At which biaxial strain in the (0001) plane does the density of Cd2SeS (R3m) hit 5.174 g/cm³, within 0.008 g/cm³? We find out by running PET-OMAD-S calculations in UPET. The choice is restricted to the settings we can actually run, which are 0, +1, +2 and +3 %.

First up is 0 %, giving 5.284 g/cm³. So far the result is too high. We know that stretching a crystal usually lowers its density, so that points to +1 % as the next setting. It gives 5.228 g/cm³.

The straight line through the two most recent runs hits the target around +2.0 %. At +2 %, the nearest available setting, we get 5.172 g/cm³. Close enough to the target of 5.174 g/cm³, so we are done after three runs.